This search covers 9 sheets that contain hafnium. The aim is an ionisation energy of 6.689 eV, within 0.050 eV, calculated with r2SCAN in GPAW 26.7.0, one crystal after another. We take structures that were relaxed beforehand with PBE+D3(BJ), not with the method of these calculations. Earlier calculations give the band gap for each candidate, listed in the table below.

```
candidate	form	band gap (eV)
Hf2TiSe6	single layer	0.319
HfO2	single layer	5.424
Hf2TiS6	2 layers	0.764
Hf3Te2SeS3	single layer	0.392
HfSn3Se8	single layer	0.327
HfSnSe4	single layer	0.902
HfTeS	parallel, S over a hollow	0.220
ZrHfS4	2 layers	1.352
HfS2	single layer	1.550
```

For sheets that contain hafnium, earlier results link a larger band gap to a higher ionisation energy in most cases. That guides which candidate comes next. The calculation for HfTeS, our first pick, gives 5.447 eV. The result lies below the target. Next is HfS2, whose band gap is larger (1.550 eV), and it yields 6.663 eV. This crystal is the one the search looks for, so it stops here.